To find the biaxial strain in the (100) plane giving As2Se3 (C2/m) a density of 5.566 g/cm³ (tolerance 0.020 g/cm³), a series of LDA calculations was run in CP2K 2026.2. Settings other than 0, +1.5, +3 and +4.5 % cannot be run.

The search starts at 0 %, with a result of 5.786 g/cm³. So far the value is too high. It is known that stretching a crystal usually lowers its density. The next setting is therefore +1.5 %, which gives 5.678 g/cm³.

A linear estimate from the last two points puts the target near +3.1 %. The run at +3 %, the closest available setting, gives 5.567 g/cm³. This is within the tolerance, and the search ends.